Among 14 crystals that contain tungsten, I looked for one with a maximum zone-centre phonon frequency without LO shift of 649.33 cm⁻¹ within 30.00 cm⁻¹, calculating the maximum zone-centre phonon frequency without LO shift with PET-OMAD-S in UPET 0.3.1 for one candidate at a time.

The following table gives the previously calculated volume per atom for each candidate.

```
candidate,structure,volume per atom (Å³)
WMoSi2C4,P3m1,11.46
K2WO4,C2/m,18.19
WMoSe6,Cmmm,31.39
Ti2WCN2,Imm2,9.69
CaWO4,I4_1/amd,14.93
WAsSe4,I4_1/a,21.32
TiAlWMo,F-43m,15.28
TaWGe4,Cmmm,15.39
W2Mo5,C2/m,15.45
Nb4W2C3,C2/m,13.27
W2Si3Ge,Cm,13.76
WSeO6,P4mm,13.01
WSiC2,P3m1,11.52
Na2ZrWS4,P-6m2,18.12
```

I chose candidates using a trend seen in earlier results for crystals that contain tungsten: those with a larger volume per atom mostly have a lower maximum zone-centre phonon frequency without LO shift.

I began with TaWGe4 and found a maximum zone-centre phonon frequency without LO shift of 233.99 cm⁻¹.

This is too low, so I turned to a crystal with a smaller volume per atom: Ti2WCN2, whose volume per atom is 9.69 Å³. It gave 740.29 cm⁻¹.

Drawing a straight line through the two most recent points, I expect the target at a volume per atom of roughly 10.71 Å³. I therefore calculated WMoSi2C4, whose volume per atom of 11.46 Å³ is the closest left, and obtained 791.38 cm⁻¹.

The result for WMoSi2C4 moved away from the target, contrary to the rule of thumb, so the volume per atom is evidently not all that matters. I continued the search nonetheless. With the result too high, I selected W2Si3Ge, which has a larger volume per atom of 13.76 Å³. It yielded 409.11 cm⁻¹.

A straight line through the last two results puts the target at a volume per atom of about 12.31 Å³. Of the remaining candidates, WSeO6 comes closest, at 13.01 Å³, and it gave 984.66 cm⁻¹.

That is too high. Moving to a larger volume per atom, I calculated Nb4W2C3, whose volume per atom is 13.27 Å³, and found 657.03 cm⁻¹.

This crystal is therefore the one I was looking for.